Finding the biaxial strain in the (0001) plane that gives Al2InN3 (P-3m1) a set density

The biaxial strain in the (0001) plane is sought at which the density of Al2InN3 (P-3m1) comes to 6.084 g/cm³ (tolerance 0.020 g/cm³). Method: PBE in VASP 6.6.1. The available settings are -2, -1, 0, +1 and +2 %, and no others.

Start at 0 %, which gives 5.867 g/cm³.

The value is too low. Since stretching a crystal usually lowers its density, the next setting is -2 %, which gives 6.072 g/cm³.

The target of 6.084 g/cm³ is met within the tolerance, and the search stops here.